In2AsP (P-4m2): adjusting biaxial strain in the (001) plane to reach a required mean nearest-neighbour distance

At which biaxial strain in the (001) plane does the mean nearest-neighbour distance of In2AsP (P-4m2) reach 2.5825 Å, within 0.0009 Å? This is answered by calculations with PBEsol in VASP. The setting can take only the values 0, +0.75, +1.5 and +2.25 %, and each run uses one of these.

Starting at 0 %, the calculation gives 2.5767 Å. The value so far is too low. Since stretching a crystal usually moves its atoms apart, the next setting is +0.75 %, which gives 2.5826 Å. This meets the target of 2.5825 Å within the tolerance. The search is complete. If the runs are interpolated, the setting that gives exactly 2.5825 Å is about +0.737 %.